We want the density of ZnS (zinc blende) to equal 4.106 g/cm³, within 0.020 g/cm³. The setting we vary is the pressure. Each run is a PBE calculation in VASP. Only the following settings can be chosen for a run: 0, 2, 4 and 6 GPa.

First we try 0 GPa. We obtain 4.010 g/cm³.

The current value is too low. Here the physics helps, since pressure raises the density. The next setting is therefore 4 GPa. It gives 4.220 g/cm³.

A linear estimate from the last two runs points to about 1.8 GPa. We cannot use that exact value. The closest setting is 2 GPa, and it gives 4.119 g/cm³.

The result is close enough to the target of 4.106 g/cm³. We can stop the search now.